I ran PBE in GPAW to find the share of Ga replaced by Al at which Ga3As2P (P3m1) reaches a mean nearest-neighbour distance of 2.439 Å. The tolerance was 0.001 Å. The runs are limited to 0, 33.3, 66.7, 77.8 and 100 %.

At 100 %, the first result is 2.433 Å. My first run sat at the very end of the available settings. Its value came out too low. So the search can only move in one direction. I ran 77.8 % next. The result is 2.434 Å. That step went the right way but not far enough. So I went further, to 33.3 %. It gives 2.438 Å. That is within the tolerance, so the search stops here.